## Which share of S replaced by O brings BeS (zinc blende) to the wanted volume per atom

At which share of S replaced by O does BeS (zinc blende) reach a volume per atom of 12.21 Å³, within 0.40 Å³? I worked this out with PBEsol calculations in VASP. For the setting itself, the options are limited to 0, 25, 75 and 100 %.

The first run, at 100 %, gave 6.88 Å³. Because the starting run was at the edge of the settings and fell short, the candidates narrowed to one side. Running 75 % gave 8.56 Å³. A linear estimate from the last two runs gives about 21 %. Running at 25 %, the nearest setting available, gave 12.07 Å³. This lands close enough to the target of 12.21 Å³, and the search ended after three runs.